The goal is a crystal with a formation energy of -0.47 eV/atom, within 0.08 eV/atom. The candidates are 10 crystals that contain magnesium. We compute them one after another with PBEsol in VASP 6.6.1.

The table below lists the known mean atomic mass of each candidate.

```
candidate   structure  mean atomic mass (u)
Cs2Mg5Sn3      I4/mmm                  74.3
Mg2GeSnO6          R3                  33.6
MgZn3O4          Imm2                  35.6
Mg3Cd5O8           Pm                  47.7
MgSn3O4        P2_1/m                  55.6
MgZnAu6        P4/mmm                 158.9
MgHg7O8          P3m1                  97.3
Mg4SiPbO8       F-43m                  32.9
MgCuGeSnO6         R3                  37.5
Mg3MnZn2O6       P3m1                  29.6
```

Previous results on crystals that contain magnesium indicate that the formation energy is mostly higher where the mean atomic mass is higher. The search relies on this trend.

Our first candidate, MgCuGeSnO6, yields -1.70 eV/atom. Since the value is below the target, we try MgHg7O8, with a higher mean atomic mass of 97.3 u. This gives -0.52 eV/atom. It matches -0.47 eV/atom within the tolerance. The search ends after two runs.